We sought, among 10 crystals of space group P-43m, a crystal with an elastic constant C11 of 87.83 GPa to within 2.00 GPa. Candidates were calculated one after another with WC using SIESTA.

The following table gives the mean nearest-neighbour distance of the candidates, taken from earlier calculations.

```
candidate,mean nearest-neighbour distance (Å)
ZnCd3Se4,2.538
ZnCd3Te4,2.722
Cd3PbTe4,2.854
Hg3PbTe4,2.849
Ga4As3P,2.424
Zn3PbTe4,2.715
ZnCd3S4,2.421
Si3As4,2.421
Si3Bi4,2.736
Ga4Sb3P,2.522
```

Among crystals of space group P-43m, a larger mean nearest-neighbour distance has mostly been found together with a lower elastic constant C11 in earlier results, and the selection of candidates was guided accordingly.

1. For Zn3PbTe4, the first candidate, the calculation yields 56.79 GPa.
2. The value lies below the target. The next candidate, Ga4As3P, has a smaller mean nearest-neighbour distance of 2.424 Å and gives 111.85 GPa.
3. Fitting a straight line to the last two points, the target corresponds to a mean nearest-neighbour distance near 2.551 Å. ZnCd3Se4, at 2.538 Å, is the nearest candidate left and yields 72.24 GPa.
4. Linear estimation from the two most recent results points to a mean nearest-neighbour distance of about 2.493 Å. Among the remaining crystals, Ga4Sb3P, with 2.522 Å, is closest and gave 87.02 GPa.

With the tolerance met, this crystal is identified as the one sought.